Screening crystals that contain iodine for a target formation energy

Among 12 crystals that contain iodine, we seek one with a formation energy of -1.41 eV/atom (within 0.05 eV/atom). Candidates are calculated singly, with PET-MAD-S 1.6 in UPET, until one meets this. The following table shows the mean nearest-neighbour distance of the candidates, as found in earlier calculations.

| candidate | structure | mean nearest-neighbour distance (Å) |
|---|---|---|
| Rb12IBr10Cl | C2/m | 3.54 |
| Sr2TlAsI2 | P-6m2 | 3.32 |
| CaMgPI | R3m | 2.82 |
| CsTlICl | P4mm | 3.23 |
| SrMgI4 | R-3m | 3.02 |
| Ba2SbI | P4/mmm | 3.47 |
| Cs2Pb2I3Cl3 | P-4m2 | 3.19 |
| Cs3RbI4 | Im-3m | 3.95 |
| Ge4As2IBr | Cm | 2.73 |
| Na6ICl5 | Cmmm | 2.80 |
| NaCuAg2I4 | P-42m | 2.73 |
| LiScI2N2 | P2_1/c | 2.16 |

For crystals that contain iodine, previous results indicate that the formation energy is mostly lower where the mean nearest-neighbour distance is larger. The search makes use of this when choosing the next crystal.

1. First, Rb12IBr10Cl is calculated, giving -2.06 eV/atom.
2. The result is below the target. We therefore move to a smaller mean nearest-neighbour distance and take SrMgI4 (3.02 Å), which gives -1.51 eV/atom.
3. Assuming a straight line through the last two results gives an estimated mean nearest-neighbour distance of 2.93 Å. Of the candidates still open, CaMgPI, with 2.82 Å, is closest. It gives -1.36 eV/atom.

This is the crystal that was sought, so the search stops after three runs.